The aim here is a change in volume per atom of -2.441 % for Sr3Nb2S7 (C2/m), to within 0.090 %, by adjusting the pressure. Each trial is a calculation with r2SCAN in the unnamed plane-wave code. The calculations can only be carried out at a fixed set of settings, namely 0.5, 1, 1.5 and 2 GPa.

A first calculation at 1.5 GPa yields -1.878 %.

That is too high, and a single run does not show which way to move, so a second run is made at 1 GPa. It gives -1.277 %.

A straight line through the last two runs reaches the target at about 1.97 GPa. The nearest available setting is 2 GPa, which gives -2.462 %.

That result lies within the tolerance, and the search ends here, after three runs.

The table below lists every run described above, in the order in which it was carried out.

| pressure (GPa) | change in volume (%) |
|---|---|
| 1.5 | -1.878 |
| 1 | -1.277 |
| 2 | -2.462 |